### Searching among crystals of space group P4/mmm for a given shear modulus

Among 13 crystals of space group P4/mmm, we look for one with a shear modulus of 117.8 GPa, within 7.0 GPa. The shear modulus is calculated with PET-OMAD-S in UPET for one candidate after another.

For each candidate, the table lists the mean nearest-neighbour distance from earlier calculations.

```
candidate  mean nearest-neighbour distance (Å)
Re3MoO12                                 1.868
InAu2Bi3                                 3.143
AlGaBi2                                  3.219
Tl2IBr                                   3.366
CaMgS2                                   2.718
Al3Cu2Ir                                 2.567
ScAlIr2                                  2.674
RuOsSi2                                  2.531
Hf2CN                                    2.275
Ba2TeSe                                  3.384
CaLaSn6                                  3.312
ScAlN2                                   2.143
LaMg4Si3                                 2.693
```

To choose the next candidate, we use a trend seen in earlier results for crystals of space group P4/mmm: where the mean nearest-neighbour distance is larger, the shear modulus is mostly lower. Starting with Hf2CN, we obtain 171.0 GPa. The result is above the target. We therefore try LaMg4Si3, with a larger mean nearest-neighbour distance of 2.693 Å, and obtain 31.7 GPa. The last two results, joined by a straight line, reach the target at a mean nearest-neighbour distance of roughly 2.435 Å. RuOsSi2, with 2.531 Å, is the nearest candidate left, and its result is 122.2 GPa. This value is within the tolerance, so this crystal is the one we wanted.